This section searches 11 crystals of space group P-6 that contain phosphorus for one whose formation energy equals -0.85 eV/atom, allowing a deviation of 0.03 eV/atom. Each candidate is calculated separately in MACE with MACE-MPA-0. The mean nearest-neighbour distance of each candidate is known from earlier calculations and is listed in the following table.

```
candidate    mean nearest-neighbour distance (Å)
Zr2Ru2AsP                                  2.569
Mn3Fe3SbP2                                 2.340
Sc2Ru2AsP                                  2.575
Ti2Ru2AsP                                  2.463
Ca3Li3SbAsP                                2.852
Zr3Sn3P5N3                                 2.240
TaNb5P6                                    2.452
Mn3Co3SbAsP                                2.343
Hf2Ru2AsP                                  2.544
ScRh6AsP3                                  2.379
Mn3Ni3SbP2                                 2.348
```

As earlier results for crystals of space group P-6 that contain phosphorus show, those with a larger mean nearest-neighbour distance mostly have a lower formation energy, and this relationship informs the order in which candidates are examined.

1. The search begins with Ca3Li3SbAsP, for which the calculation gives -0.98 eV/atom.
2. To raise the result, a candidate with a smaller mean nearest-neighbour distance is selected, namely Sc2Ru2AsP (2.575 Å). It yields -1.03 eV/atom.
3. The value obtained for Sc2Ru2AsP moved in the wrong direction, indicating that the mean nearest-neighbour distance is not all that governs the result. To raise the result, a candidate with a smaller mean nearest-neighbour distance is selected, namely Ti2Ru2AsP (2.463 Å). It yields -0.87 eV/atom.

This crystal is therefore the one that was sought, and the search ends after three runs.